## Biaxial strain in the (0001) plane as a means of fixing the effective hole mass of AlN (wurtzite)

For AlN (wurtzite), the biaxial strain in the (0001) plane is sought that gives an effective hole mass of 0.641 mₑ, with a tolerance of 0.001 mₑ. All runs use PBEsol in FLEUR. Calculations can be carried out at the following settings only: -2, -1, 0, +1 and +2 %.

Run 1, at 0 %, gives 0.660 mₑ. With the result above the target and only one point available, a probe at +1 % follows and yields 0.641 mₑ. That lies within the tolerance, and no further runs are needed.